In this example we have 13 films that contain aluminium and want to find one whose electron affinity is 3.886 eV, within 0.060 eV. The electron affinity is calculated for one candidate at a time, using r2SCAN in GPAW 26.7.0.

We can draw on earlier calculations here, since they give the band gap of every candidate. The table that follows summarizes them.

| candidate | crystal structure | film | band gap (eV) |
|---|---|---|---|
| Al4SbAs3(010) | Cm | 8.2 Å | 1.37 |
| AlP(110) | zinc blende | 13.5 Å | 1.43 |
| Al4SbAs2P(11-20) | P3m1 | 8.2 Å | 1.65 |
| AlIn2Sb3(100) | I-4m2 | 6.9 Å | 0.36 |
| Al7As5N2(110) | – | 14 Å, N at the surface | 0.31 |
| TaAlO4(001) | P2/c | 7.3 Å | 3.44 |
| Al4GeO8(001) | C2/m | 7.6 Å | 2.54 |
| AlSiP3(001) | Pnma | 6.1 Å | 1.42 |
| AlGaInAs3(10-10) | P6_3mc | 10.6 Å | 1.17 |
| Al2GaSb3(11-20) | P3m1 | 8.7 Å | 0.99 |
| AlGaS3(001) | C2/m | 6.8 Å | 2.42 |
| Al2CO(11-20) | P-6m2 | 8.6 Å | 2.76 |
| NbAlO4(001) | C2/m | 6.2 Å | 4.15 |

We can let earlier results guide the search. Among films that contain aluminium, those with a larger band gap have mostly shown a smaller electron affinity.

The first candidate is Al4SbAs2P(11-20), and the calculation gives an electron affinity of 3.762 eV. Since the result is too low, the next candidate should have a smaller band gap. AlSiP3(001), at 1.42 eV, gives 3.908 eV. With this result we have found the crystal we were after, and no further calculations are needed. In total, the search for 3.886 eV took two runs.